Finding a crystal with a chosen mean nearest-neighbour distance among crystals of two elements

Search over 12 crystals of two elements for a mean nearest-neighbour distance of 2.511 Å, within 0.030 Å. One PET-OMat-S calculation per candidate, run in UPET 0.3.1.

Known mean atomic mass of each candidate:

| candidate | structure | mean atomic mass (u) |
|---|---|---|
| Nb4N3 | I4/mmm | 59.1 |
| IrRu | Cmmm | 146.6 |
| Co3Ag | P6_3/mmc | 71.2 |
| FeCo9 | P-6m2 | 58.6 |
| Ge3Pb | P3m1 | 106.3 |
| LiIn3 | P6_3/mmc | 87.8 |
| HfSe2 | I-42d | 112.1 |
| Cu6Pt | R-3m | 82.3 |
| NiB | NiAs type | 34.8 |
| MgB2 | P6/mmm | 15.3 |
| Al4Co3 | Cm | 40.7 |
| GdRh2 | cubic Laves | 121.0 |

Earlier results for crystals of two elements show that those with a higher mean atomic mass mostly have a larger mean nearest-neighbour distance. This guides the choice of the next candidate.

Starting with LiIn3: 3.179 Å.

The result is too high. Moving to a lower mean atomic mass, MgB2 at 15.3 u gives 2.019 Å.

Linear estimate: target near mean atomic mass 46.1 u. Al4Co3, at 40.7 u, is closest among those left and gives 2.416 Å.

A straight line through the last two results puts the target at a mean atomic mass of about 46.8 u. Nearest remaining: FeCo9 (58.6 u), which gives 2.468 Å.

A linear estimate puts the target at a mean atomic mass of about 73.4 u. Co3Ag comes nearest with 71.2 u and yields 2.500 Å.

This crystal matches the target within the tolerance, which ends the search after five runs.